### Finding the biaxial strain in the (001) plane at which ZrSi2Ge3N8 (C2) reaches a chosen volume per atom

Calculations with PET-OMAD-S in UPET are used to find out which biaxial strain in the (001) plane brings the volume per atom of ZrSi2Ge3N8 (C2) to 11.69 Å³, to within 0.05 Å³. Only a fixed set of settings is available for the runs, namely -3, -1.5, 0, +1.5 and +3 %.

At 0 %, the first calculation gives 11.21 Å³. At this stage the value is too low. Since stretching a crystal usually gives it more volume, the search moved to +3 %, and the calculation there gave 11.69 Å³. Since this lies within the tolerance, no further runs are needed.